Searching crystals with the antifluorite structure for a chosen bulk modulus

The task is to find, among 8 crystals with the antifluorite structure, one with a bulk modulus of 39 GPa, give or take 5 GPa. Each candidate is calculated in turn with LDA in GPAW. The formation energy of every candidate is known from previous calculations. Here they are.

```
candidate,formation energy (eV/atom)
Al2Co,-0.3398
Cu2Se,0.0343
Li2Se,-1.2937
Co2P,-0.7117
Al2Pt,-0.8872
Ga2Pd,-0.4863
K2Se,-1.1388
Na2Se,-1.0723
```

Past calculations on crystals with the antifluorite structure point to a trend. A higher formation energy mostly comes with a higher bulk modulus. This guides the choice of candidates.

Starting with Ga2Pd, we get 123 GPa.

That is too high, so the next candidate should have a lower formation energy. The choice is Al2Pt, whose formation energy is -0.8872 eV/atom. It gives 145 GPa.

The result for Al2Pt moved away from the target, against the rule of thumb. So the formation energy is not all that counts. The search goes on. Being above the target, this result points to a crystal with a lower formation energy. Li2Se, whose formation energy is -1.2937 eV/atom, gives 39 GPa.

That makes this crystal the answer. It took three runs to find it.